The aim is to find the biaxial strain in its plane at which PbSe (single layer) has an ionisation energy of 4.686 eV, to within 0.020 eV. Calculations were performed with PBEsol using VASP 6.6.1. The search is restricted to the computed settings, namely 0, +1.2, +2.4 and +4.8 %.

The search begins at 0 %, where the result is 4.421 eV. A value that is too low at the outermost setting leaves only one direction open. This was the outcome of the first run, and the search continued with +2.4 %, which gave 4.690 eV. As the result falls within the tolerance, the search is complete. Between the calculated points, the value of 4.686 eV itself corresponds to approximately +2.36 %.